The target was a formation energy of -0.2340 eV/atom for Mg3As2 (Pn-3m), with a tolerance of 0.0400 eV/atom, and the setting to find was the share of Mg replaced by Cd. All runs used r2SCAN in the unnamed code. The calculations could only be run at 0, 16.7, 50, 83.3 and 100 %.

At 0 %, the first result was -0.6192 eV/atom. The result from the first run, made at an end setting, was too low. Because no setting existed past that end, the search could only continue in one direction, and 50 % gave -0.3271 eV/atom. The last step had gone the right way but not far enough, so the next run was at 83.3 %, further on. It gave -0.1101 eV/atom. The target of -0.2340 eV/atom could not be reached with the available settings. It sat between the results for the adjacent settings 50 % and 83.3 %, neither of which was within the tolerance. 50 % was the closer one, at -0.3271 eV/atom, and linear interpolation suggested about 64 %.

All runs mentioned so far are collected below in the order they were carried out.

```
share replaced (%)  formation energy (eV/atom)
0                                      -0.6192
50                                     -0.3271
83.3                                   -0.1101
```